Density of TiNi (P2_1/m) as a function of biaxial strain in the (010) plane

We look for the biaxial strain in the (010) plane at which TiNi (P2_1/m) has a density of 6.665 g/cm³, within 0.010 g/cm³. The runs use PBE in the unnamed code. Admissible settings: -4.5, -3, -1.5 and 0 %. No intermediate values can be computed.

At 0 %, the first run yields 6.394 g/cm³. The current result is too low. It is known that stretching a crystal usually lowers its density. The search therefore moves to −3 %, which yields 6.575 g/cm³.

Fitting a straight line to the last two runs gives roughly −4.5 %. The closest setting is −4.5 %, where the value is 6.670 g/cm³. The deviation from the target 6.665 g/cm³ is within the tolerance. The search ends here.